We ask at which shear strain between [1-100] and [0001] the band gap of GeBi4Te7 (P-3m1) reaches 0.665 eV, within 0.007 eV, and answer this with GLLB-SC calculations in GPAW. Before the calculations reported here, each structure was relaxed with rev-vdW-DF2. Runs are available at 0, +2.25, +4.5 and +6.75 % and at no other settings.

Beginning at 0 %, we find 0.809 eV. Because the first run was already at a limit of the range and came out too high, the remaining choices all fall on one side. +2.25 % was next in line and produced 0.799 eV. The direction was right, but the step was too small. A run at +4.5 % gives 0.750 eV. The linear estimate based on the last two runs is about +8.4 %. Running at +6.75 %, the nearest setting on offer, gives 0.668 eV. At +6.75 % we obtain 0.668 eV, close enough to 0.665 eV, and the search ends after four runs.